Screening crystals that contain lead for formation energy

Among 10 crystals that contain lead, one with a formation energy of -0.526 eV/atom within 0.060 eV/atom is sought. Candidates are calculated one after another using PET-OMat-S in UPET.

Values of mean nearest-neighbour distance for the candidates, obtained in earlier calculations, are collected in the table below.

```
candidate,mean nearest-neighbour distance (Å)
CdOs4PbB4 (Cmmm),2.214
GePbAsN (P3m1),2.295
ZnPb2Te2S (P3m1),2.797
GePbC2 (P3m1),2.023
Rb2CuPbBr6 (Fm-3m),2.899
Au2PbP2 (Cmcm),2.428
Fe3GePb2 (P-6m2),2.560
Pb5Te2S3 (I-4m2),2.962
La2Zn6Si3Pb (P-6m2),2.724
GeSnPb2Cl8 (Pm),2.692
```

Earlier results for crystals that contain lead show that those with a larger mean nearest-neighbour distance mostly have a lower formation energy. This trend guides the choice of candidates.

For the first candidate, Rb2CuPbBr6, the calculation gives -1.189 eV/atom. This is too low, so a crystal with a smaller mean nearest-neighbour distance is taken next: Fe3GePb2, whose mean nearest-neighbour distance is 2.560 Å. It gives 0.215 eV/atom. Joining the two latest results by a straight line gives a mean nearest-neighbour distance of roughly 2.739 Å for the target. Among those left, La2Zn6Si3Pb (2.724 Å) is nearest, and its result is -0.107 eV/atom. Since the result is too high, ZnPb2Te2S is chosen next for its larger mean nearest-neighbour distance (2.797 Å). Its calculation yields -0.317 eV/atom. The search ended without a match. The results so far and the rule that guided the search place the wanted crystal at a mean nearest-neighbour distance between 2.797 Å and 2.899 Å, but none of the untried candidates lies in that range. The closest result was that of ZnPb2Te2S, at -0.317 eV/atom.